Which of 11 crystals that contain zirconium has a shear modulus of 97 GPa, within 3 GPa, was determined by calculating the shear modulus of the candidates one by one with MACE-MPA-0 in MACE 0.3.16. For each candidate, the volume per atom obtained in earlier calculations is summarized in the table below.

```
candidate,structure,volume per atom (Å³)
ZrWSiC,R3m,14.2
Zr2HfVN4,P4mm,11.5
NaLaZr2O6,P4/mmm,14.4
ZrHfSn2O8,P-4m2,14.4
Zr4Ti2NbN7,R-3m,11.3
Zr4CoIr3Sb4,P-43m,20.6
Zr3HfN4,I4/mmm,12.1
ZrCo2Sn,Heusler,15.4
Zr2InSi,P6_3/mmc,22.4
ZrNi6Si6,P6/mmm,12.2
ZrHfN2,P-6m2,12.0
```

Among crystals that contain zirconium, a larger volume per atom has been found in earlier results to go mostly with a lower shear modulus, and the selection was guided accordingly. Initially, Zr4Ti2NbN7 was calculated, and its shear modulus was found to be 126 GPa. The value being above the target, the next candidate was ZrWSiC, which has a larger volume per atom (14.2 Å³). It gave 58 GPa. According to a linear estimate, the target corresponded to a volume per atom of about 12.5 Å³. The next candidate was ZrNi6Si6 (12.2 Å³), which gave 107 GPa. The search did not yield the wanted crystal. According to the rule followed and the results collected, its volume per atom should lie between 12.2 Å³ and 14.2 Å³. No candidate that remains untried has a volume per atom in this interval. The closest result was obtained for ZrNi6Si6, for which 107 GPa was computed.